Which of 9 crystals of three elements has a density of states near the Fermi level of 0.358 states/eV per atom, within 0.004 states/eV per atom? We calculate the density of states near the Fermi level for one candidate at a time. Each run uses RPBE in Quantum ESPRESSO. The structures used here come from an earlier relaxation with r2SCAN. The mean atomic mass is already known for each candidate. The table lists it.

| candidate | structure | mean atomic mass (u) |
|---|---|---|
| HfWN | Cm | 125.45 |
| Ta5VN3 | Cm | 110.86 |
| TiTa5N3 | Cm | 110.52 |
| TaNbN2 | P3m1 | 75.47 |
| Au4SnSb | R3 | 171.39 |
| Ta5NbN3 | Cm | 115.52 |
| Ta5WN3 | Cm | 125.62 |
| TaVC | P-3m1 | 81.30 |
| TiWN | Cm | 81.90 |

We know something about crystals of three elements from earlier results. Their mean atomic mass and density of states near the Fermi level mostly rise together. So a candidate with a higher mean atomic mass likely has a higher density of states near the Fermi level.

We start with TiTa5N3. The result is 0.312 states/eV per atom. We are below the target. Next is Ta5WN3, with a higher mean atomic mass of 125.62 u. Its result is 0.453 states/eV per atom. The last two results give a linear estimate. The target should lie at a mean atomic mass of about 115.45 u. Among those left, Ta5NbN3 is closest at 115.52 u. It yields 0.361 states/eV per atom. This is the crystal we were looking for. The search stops here.